I search for the share of Se replaced by S at which the lattice parameter a of Cd4TeSe3 (Pmm2) comes to 4.35 Å, accepting a deviation of 0.01 Å. Each run is a Stillinger-Weber calculation in LAMMPS. I can only carry out calculations at 0, 33.3, 66.7 and 100 % and at no other setting.

A first run at 100 % yields 4.21 Å. Starting from the extreme setting gave a value that is too low, so I move inward to 66.7 %. The result is 4.25 Å.

The last step went the right way but not far enough, so I go on to 0 %. It gives 4.34 Å. This is within the tolerance, so the search ends here after three runs.

For reference, here are all the runs described above, in the order they were carried out.

```
share replaced (%),a (Å)
100,4.21
66.7,4.25
0,4.34
```